For 16 films that contain zinc, the ionisation energy is calculated successively with PBEsol in VASP 6.6.1 until one is found with a value of 5.79 eV, within 0.09 eV. For each candidate the mean nearest-neighbour distance is known from prior calculations, as set out below.

| candidate | crystal structure | film | mean nearest-neighbour distance (Å) |
|---|---|---|---|
| ZnO(001) | rock salt | 6.4 Å | 2.119 |
| ZnCdO2(11-20) | R3m | 10.1 Å | 1.980 |
| Zn3Te2Se(11-20) | P3m1 | 8.4 Å | 2.495 |
| ZnHgSeS(11-20) | R3m | 6.1 Å | 2.358 |
| HfZnO3(11-20) | R3c | 10.6 Å | 1.961 |
| La2Zn2SbAsO2(100) | – | 8 Å, As at the surface | 2.390 |
| Mg2ZnS3(11-20) | P-3m1 | 9.1 Å | 2.416 |
| Mg2ZnO3(001) | C2/m | 17.0 Å | 2.060 |
| Mg3ZnCd2O6(100) | – | 13 Å, Cd at the surface | 2.102 |
| ZrZnO3(11-20) | R3c | 5.3 Å | 1.951 |
| CaZn2P2(11-20) | P-3m1 | 4.0 Å | 2.434 |
| ZnSnO3(001) | C2/m | 7.5 Å | 1.953 |
| Mg2ZnCdO4(110) | P4mm | 4.4 Å | 2.098 |
| Zn2AgBO4(100) | I-42m | 4.7 Å | 1.702 |
| ZnGeN2(010) | Pna2_1 | 16.0 Å | 1.878 |
| ZnGeAsP(11-20) | R3m | 7.8 Å | 2.312 |

The choice of candidates rests on earlier findings for films that contain zinc, according to which their mean nearest-neighbour distances and ionisation energies mostly vary in opposite directions.

1. The first calculation concerns ZnGeAsP(11-20) and yields an ionisation energy of 5.08 eV.
2. Since the value falls short of the target, the search turns to a crystal with a smaller mean nearest-neighbour distance, namely ZnO(001) (2.119 Å). The result is 5.13 eV.
3. The value lies below the target. The next candidate is therefore ZnCdO2(11-20), with a smaller mean nearest-neighbour distance of 1.980 Å, and its calculation yields 5.73 eV.

The result matches the target of 5.79 eV, so this crystal is the one sought, found after three runs.